Among 12 crystals that contain sodium, which has a minimum direct gap of 2.61 eV? We accept a deviation of 0.10 eV. The minimum direct gap comes from WC calculations in FLEUR, one candidate at a time. LDA was used for the relaxation that preceded these calculations. The mean atomic mass of every candidate is known in advance. It is listed below.

```
candidate	mean atomic mass (u)
NaGaF4 (R-3m)	28.12
Na2Mg3Te4 (P-43m)	69.92
NaYAsBr (R3m)	66.68
Na4BrCl3 (Pmmm)	34.78
Na2Cd3Te4 (P-43m)	99.29
NaTaSO2 (P4/mmm)	53.60
NaTaO3 (cubic perovskite)	50.39
Na3ICl2 (P-6m2)	44.46
NaTlF4 (R-3m)	50.56
NaYF4 (R-3m)	31.31
NaInF4 (R-3m)	35.63
Na2S (antifluorite)	26.01
```

For crystals that contain sodium, earlier results show that a higher mean atomic mass mostly goes with a smaller minimum direct gap. This guides the choice.

First comes NaYF4, with a result of 7.12 eV.

Since the value is too high, the next candidate has a higher mean atomic mass. That is Na2Cd3Te4, with 99.29 u. Its result is 1.01 eV.

That is too low. So we take a crystal with a lower mean atomic mass: Na2Mg3Te4, at 69.92 u. It gives 2.21 eV.

The last two results, joined by a straight line, point to a mean atomic mass of about 60.13 u. Nearest among the remaining crystals is NaTaSO2, with 53.60 u. Its result is 1.39 eV.

The result for NaTaSO2 moved away from the target, against the rule of thumb. So mean atomic mass is not all that counts. The search goes on. Since the value is too low, the next candidate has a lower mean atomic mass. That is NaInF4, with 35.63 u. Its result is 4.68 eV.

A linear estimate from the last two points gives a mean atomic mass of about 46.94 u. Of those left, Na3ICl2 comes nearest, with 44.46 u. It gives 2.56 eV.

So this crystal is the one. The search took six runs.